# Which biaxial strain in the (0001) plane brings the in-plane stress of MnZnTeO (P3m1) to its target value

The question for this part of the work was at what biaxial strain in the (0001) plane the in-plane stress of MnZnTeO (P3m1) comes to 1.8 GPa, within 0.2 GPa. We answered it with PBE calculations in VASP 6.6.1. The set of settings we were able to run comprises -2, -1, +1 and +2 % and nothing else.

We began at +1 % and obtained 0.9 GPa. Since more stretching needs more tensile stress, and the value found so far was too low, the search shifted to +2 %, where the result was 1.9 GPa.

That is close enough to the target of 1.8 GPa, and no further runs were needed. By interpolation between the runs, exactly 1.8 GPa corresponds to a setting of about +1.90 %.